At what biaxial strain in the (001) plane does K2VAgSe4 (Fddd) attain a volume per atom of 26.619 Å³, to within 0.050 Å³? Calculations with PBEsol in VASP 6.6.1 are used to answer this. Within this study, a crystal can be evaluated at -3, -2, -1 and 0 % only.

At 0 %, the initial calculation yields 27.707 Å³. So far the value is too high. It is known that stretching a crystal usually gives it more volume. The search therefore moves to −1 %, and the result is 27.352 Å³.

A straight line through the last two results reaches the target at about −3.1 %. The nearest available setting, −3 %, gives 26.651 Å³. With 26.651 Å³ at −3 %, the target of 26.619 Å³ is met. The search required three runs.

The complete set of runs, arranged in the order in which they were made, is given in the table below.

```json
[
  {"strain (%)": 0, "volume per atom (Å³)": 27.707},
  {"strain (%)": -1, "volume per atom (Å³)": 27.352},
  {"strain (%)": -3, "volume per atom (Å³)": 26.651}
]
```